At which biaxial strain in the (001) plane does the density of Al8Cu3Pt (C222) come to 5.50 g/cm³, within 0.01 g/cm³? Calculations with PBEsol in VASP 6.6.1 answer this. Results are available for -1.5, -0.75, 0, +0.75 and +1.5 %, and nowhere in between.

First, at +0.75 %: 5.54 g/cm³.

So far the result is too high, and stretching a crystal usually lowers its density. This points to +1.5 % as the next setting. It gives 5.50 g/cm³.

This is within the tolerance, so the search ends here.